Tuning the mean nearest-neighbour distance of InBSbAs (Pmm2) by changing the pressure

The task: find the pressure at which InBSbAs (Pmm2) has a mean nearest-neighbour distance of 2.270 Å, give or take 0.002 Å. Calculations with PBEsol, run in VASP, will answer it. In this tutorial, the only settings we can run are 0, 1.5, 3 and 4.5 GPa.

To begin, a run at 4.5 GPa yields 2.247 Å. So far the value is too low. Since pressure usually brings the atoms closer together, the next setting should lie on the side this points to, so we try 1.5 GPa. It gives 2.271 Å. That is within the tolerance of the target, so the search is finished.